Electronic permittivity of TaCuAg2Te4 (P-42m) as a function of pressure

Target: electronic permittivity of TaCuAg2Te4 (P-42m) equal to 8.14 (tolerance 0.10). Varied: pressure. Method: r2SCAN, the unnamed code. No runs are provided outside the set 0, 1.5, 3 and 6 GPa.

The first run, at 0 GPa, gives 7.01. The search started at an end of the setting range. That run gave a value below the target, so the remaining candidates all lie on one side of it. 3 GPa is next and gives 8.11. With 8.11 at 3 GPa, the target of 8.14 is met after two runs.